For AlGa2InSb4 (Pmm2), the pressure is sought at which the lattice parameter b comes to 4.4038 Å, with a tolerance of 0.0080 Å. Each run uses PET-OMat-S as implemented in UPET. The available runs are restricted to the settings 0, 2, 4 and 6 GPa.

Starting at 0 GPa, the calculation returns 4.4689 Å.

The last value was too high. Because pressure usually shortens the lattice parameters, the search continued at 4 GPa, where the value is 4.3548 Å.

A linear estimate from the last two runs places the target near 2.3 GPa. The closest setting available, 2 GPa, yields 4.4065 Å.

With this result the target of 4.4038 Å is met within the tolerance, and the search ends.